The task is to find the biaxial strain in the (001) plane at which AlAgSiS4 (I-4) has a birefringence of -0.008, allowing a deviation of 0.001. To do so, we perform calculations with PBEsol in VASP. The available settings are limited to -0.5, 0, +0.5 and +1 %, and the answer must be sought among these.

To begin with, we try 0 %, and the result is -0.001. So far the result is too high. To find out which direction lowers it, we try +0.5 % and obtain -0.008. With this result the target is met within the tolerance. In total the search required two runs.